This search looks for the biaxial strain in the (10-10) plane at which the mean nearest-neighbour distance of Mg2Pt (P6_222) hits 2.684 Å to within 0.002 Å, using PBEsol as implemented in VASP. Calculations can be done at -2, -1, 0, +1 and +2 %, and at no other setting.

Our first setting is 0 %. It gives 2.720 Å. The value so far is too high. Since stretching a crystal usually moves its atoms apart, the next setting to try is -2 %, which gives 2.685 Å. 2.685 Å at -2 % meets the target of 2.684 Å, so we stop here after two runs.